Target: a formation energy of 0.58 eV/atom for ZnCN2 (I-42d), within 0.03 eV/atom, reached by adjusting the share of N replaced by P. Method: PBEsol, in GPAW. We can perform runs at 0, 12.5, 50 and 100 %, but at no other settings.

Run 1 is made at 0 %. It gives -0.09 eV/atom. At the outer end of the range, the first run fell short of the target. This leaves one direction open, and the protocol continues with 12.5 %. The value obtained there is 0.01 eV/atom.

Assuming a straight-line dependence through the last two runs, the target would be met at about 84 %. At 100 %, the nearest available setting, the result is 0.57 eV/atom. The target is reached at 100 %, where the calculation gives 0.57 eV/atom. In all, three runs were made.